For La2H2C (I-4m2), we search for the pressure at which the lattice parameter a equals 4.0915 Å within 0.0200 Å. All runs use SevenNet-l3i5+D3(BJ) in SevenNet 0.13.0. The set of possible settings consists of 0, 2, 4, 6 and 8 GPa and nothing in between.

A first run at 8 GPa returns 3.8322 Å. We know that pressure usually shortens the lattice parameters. With the current value too low, this points to 4 GPa, which yields 3.9804 Å. The direction is right, the step too small. At 2 GPa, further on, we obtain 4.0794 Å. This matches the target 4.0915 Å within the tolerance, so no further run is needed. The search uses three runs.